Using MACE-MPA-0 in MACE, I looked for the biaxial strain in the (001) plane that brings the density of Ge2TeS (Pm) to 5.11 g/cm³, to within 0.01 g/cm³. Keep in mind that we can run it at -1, 0, +1 and +2 %, and at no other setting.

The first run, at 0 %, gave 5.02 g/cm³. The value so far is too low. Since stretching a crystal usually lowers its density, the next setting belongs on the side that corrects this, so I tried -1 %, which gives 5.10 g/cm³. This result is close enough to 5.11 g/cm³, so no further runs are needed. The search took two runs in total.